**Screening crystals that contain indium by effective electron mass**

Which of 11 crystals that contain indium has an effective electron mass of 0.103 mₑ, within 0.020 mₑ? The effective electron mass is calculated with PBEsol in VASP for one candidate at a time.

Earlier calculations provide the band gap for every candidate, as collected in the following table.

| candidate | structure | band gap (eV) |
|---|---|---|
| In2BN3 | Cmc2_1 | 0.96 |
| InOF | R-3m | 1.35 |
| ZnAlInO4 | Imma | 2.11 |
| Al5InSb2As4 | C222 | 0.89 |
| AlIn2As3 | C222 | 0.33 |
| Al3GaIn2SbAs5 | Cm | 0.49 |
| Sc2GaInSi4O14 | C2 | 3.85 |
| GdInO3 | P-3m1 | 1.31 |
| CsInSe3 | P2_1/c | 1.32 |
| Al2InAs3 | P3m1 | 0.79 |
| GaIn6P7 | R3 | 0.70 |

Among crystals that contain indium, a larger band gap has mostly gone with a larger effective electron mass in earlier results, and this guides the search.

The first candidate is Al2InAs3, and its effective electron mass comes out as 0.065 mₑ. With the result below the target, In2BN3 is chosen for its larger band gap of 0.96 eV. It gives 0.169 mₑ. Next, because the value is too high, comes Al5InSb2As4, whose band gap of 0.89 eV is smaller. Its result is 0.105 mₑ. Since this is within the tolerance of the target value, this crystal is the one that was looked for, found after three runs.